We search 16 films that contain tantalum for a density of states near the Fermi level of 0.74 states/eV per atom, allowing 0.02 states/eV per atom. One candidate at a time is calculated with PBEsol in VASP 6.6.1.

Table: mean nearest-neighbour distance for each candidate, taken from earlier calculations.

```
candidate       crystal structure                    film  mean nearest-neighbour distance (Å)
Ta3V2N5(11-20)                  –   7 Å, V at the surface                               2.0842
TaWN2(11-20)                P-6m2                   4.3 Å                               2.0915
TaNbN(11-20)                 P3m1                   7.7 Å                               2.0836
TaWMo(110)                      –  9 Å, Ta at the surface                               2.6766
TaRu(11-20)                  R-3m                   8.7 Å                               2.6315
TaMoN2(11-20)                P3m1                   4.6 Å                               1.9857
Ta2NbC3(001)                 Cmcm                   8.9 Å                               2.1262
TaNbVC3(010)                 Imm2                   8.7 Å                               2.0761
TiTa2Ru3(101)              P4/mmm                   5.8 Å                               2.5082
ZrTaN2(10-10)               P-3m1                   7.8 Å                               2.1491
Ta2Si3Ge(010)                Amm2                   7.0 Å                               2.6373
Ta3NbN4(100)                 Imm2                   4.4 Å                               2.0958
TaNbAsP(100)                 Imm2                   8.4 Å                               2.4812
TaWO4(110)                 I4_1md                   7.4 Å                               1.9459
TaWSi(010)                   Ima2                  12.0 Å                               2.5335
TaAgW3(010)                    Cm                   6.8 Å                               2.6652
```

Guide for the search: in earlier results for films that contain tantalum, a larger mean nearest-neighbour distance mostly came with a higher density of states near the Fermi level. First comes TaRu(11-20), whose density of states near the Fermi level is 1.07 states/eV per atom. This is too high, so the next candidate has a smaller mean nearest-neighbour distance: ZrTaN2(10-10), at 2.1491 Å. It gives 0.51 states/eV per atom. The value falls short of the target. A crystal with a larger mean nearest-neighbour distance is next, TiTa2Ru3(101) with 2.5082 Å, and it gives 0.68 states/eV per atom. Below the target: the next choice is TaWSi(010), with a larger mean nearest-neighbour distance of 2.5335 Å, giving 0.73 states/eV per atom. This is the crystal sought. It was found after four runs.